**How to set the strain along [001] under uniaxial stress so that GaAlN2 (P-4m2) reaches a chosen transverse strain**

At what strain along [001] under uniaxial stress does GaAlN2 (P-4m2) reach a transverse strain of 0.6 %, to within 0.1 %? Calculations with PET-MAD-S 1.6+D3(BJ) in UPET can settle this. You can't pick an arbitrary value here. Runs are possible only at -3, -1.5, +1.5 and +3 %.

The first run, at +3 %, gives -1.0 %. At this point the result is too low. The physics helps here: a crystal that is stretched in one direction usually shrinks across it. So -1.5 % is the sensible next step, and it returns 0.5 %. The result is within the tolerance around the target, which ends the search after two runs.